Biaxial strain in the (100) plane and the density of Ni3PtGe4 (Pm)

Calculations with MACE-MPA-0 in MACE were used to find at which biaxial strain in the (100) plane the density of Ni3PtGe4 (Pm) came to 9.311 g/cm³, within 0.009 g/cm³. Only 0, +0.75, +1.5 and +2.25 % were available as settings for the runs.

The starting point was 0 %, where the value came out as 9.421 g/cm³. The last value was too high. The next setting, +0.75 %, was taken from the side indicated by the fact that stretching a crystal usually lowers its density, and the run gave 9.363 g/cm³. A linear estimate from the last two runs put the target at about +1.42 %, so the next run was at +1.5 %, the closest setting available. It gave 9.305 g/cm³. That value was close enough to 9.311 g/cm³, and the search stopped there, having taken three runs.